We look for the pressure that brings the volume per atom of TiTaCuRu (F-43m) to 14.75 Å³, to within 0.02 Å³, with PBE calculations run in Quantum ESPRESSO 7.5. You can run the calculation at 0, 2, 4 and 6 GPa, but at no other setting.

The first run, at 2 GPa, gives 15.03 Å³.
The value so far is too high. Since pressure lowers the volume per atom, the next setting is 4 GPa, which gives 14.88 Å³.
A straight line through the last two runs reaches the target near 5.7 GPa. The nearest available setting is 6 GPa, which gives 14.74 Å³.
That meets the target 14.75 Å³ within the tolerance. Search complete after three runs.